## Target maximum zone-centre phonon frequency without LO shift in crystals of space group Pmm2

Target: a maximum zone-centre phonon frequency without LO shift of 173.1 cm⁻¹, within 10.0 cm⁻¹. Candidates: 10 crystals of space group Pmm2. Method: PET-MAD-S 1.6 in UPET 0.3.1, one candidate at a time.

Each candidate's mean atomic mass is already known. It is listed below.

| candidate | mean atomic mass (u) |
|---|---|
| Zr2HfTiN4 | 58.1 |
| KCuAgI3 | 98.5 |
| AlAg6Bi | 110.4 |
| InAuPdPt | 153.3 |
| GaInBiAs | 117.1 |
| TiWSi2 | 72.0 |
| AlCuAg2 | 76.6 |
| BaCaPd2Si2 | 74.4 |
| AlInSbAs | 84.6 |
| KYPt2Bi2 | 156.0 |

For crystals of space group Pmm2, earlier results link the two properties. Those with a higher mean atomic mass mostly have a lower maximum zone-centre phonon frequency without LO shift. The next candidate is chosen on this basis. We start with Zr2HfTiN4. It gives 663.1 cm⁻¹. Above the target, so we move to a higher mean atomic mass. InAuPdPt has 153.3 u and gives 166.2 cm⁻¹. This crystal is the match. The search took two runs.